We search for the biaxial strain in the (001) plane that gives KNbO3 (P4mm) a volume per atom of 13.810 Å³ within 0.030 Å³. The volume per atom is calculated with PET-OMat-S in UPET. Only the settings -2.4, -1.6, -0.8 and 0 % are available for calculation.

The first run, at -2.4 %, gives 15.227 Å³. A value that is too high at the end of the range leaves only one direction open. This was the case for the first run. The next run used -1.6 %. The calculation gave 14.487 Å³.

A linear estimate gives about -0.87 %. The nearest setting that can be used is -0.8 %. It gives 13.800 Å³. The target is met within the tolerance. The search ends with this run.